We want to find the share of Ge replaced by Si at which Ge3N4 (P6_3/m) has a lattice parameter a of 7.8404 Å, to within 0.0200 Å. The calculations use MACE-MPA-0+D3(BJ) in MACE 0.3.16. Only the settings 0, 33.3, 50, 83.3 and 100 % can actually be computed here.

Our first calculation is at 0 %, and it gives 8.0535 Å.

We started at the edge of the range and landed too high. From here the search can only go one way, so we try 33.3 %. This gives 7.8820 Å.

Closer, but short of the target, so the next run is at 50 %, a bit further. Result: 7.8416 Å.

That meets the target, so we stop after three runs.